To find which of 11 crystals that contain nitrogen has a band gap of 2.937 eV within 0.090 eV, I calculated the band gap for one candidate at a time with LDA in FLEUR MaX-R8.1. Before these calculations, the structures had been relaxed with a different method, r2SCAN. For each candidate the mean atomic mass is already available:

| candidate | structure | mean atomic mass (u) |
|---|---|---|
| AlGa5N6 | R3 | 38 |
| HfTiCN | R3m | 63 |
| LiZnN | half-Heusler | 29 |
| AlIn2P2N | P3m1 | 55 |
| Y6Sc4GaInN12 | C2/m | 44 |
| Ba6AsPN2 | Fm-3m | 96 |
| Y2Sc5InN8 | Pm | 39 |
| YIn2N3 | C2/c | 60 |
| ScAlN2 | R3m | 25 |
| Hf2CN | Pm | 96 |
| V2InN | P6_3/mmc | 58 |

What helps in picking candidates is that, for crystals that contain nitrogen, earlier results mostly pair a higher mean atomic mass with a smaller band gap.

1. First up is AlGa5N6, with a band gap of 2.280 eV.
2. Too low. A lower mean atomic mass should help, so ScAlN2 is next, with a mean atomic mass of 25 u, and it gives 2.880 eV.

So this crystal is the one, found after two runs.